At which biaxial strain in the (0001) plane does the density of NaBiH6 (R-3) come to 3.690 g/cm³, within 0.006 g/cm³? We answer this with PBE calculations in GPAW. The search is limited to the settings -1.5, -0.75, 0, +0.75 and +1.5 %.

The first run is at 0 %. It gives 3.667 g/cm³.

The value so far is too low. We know that stretching a crystal usually lowers its density. The next setting is therefore -0.75 %. It gives 3.686 g/cm³. This is within the tolerance. The search ends.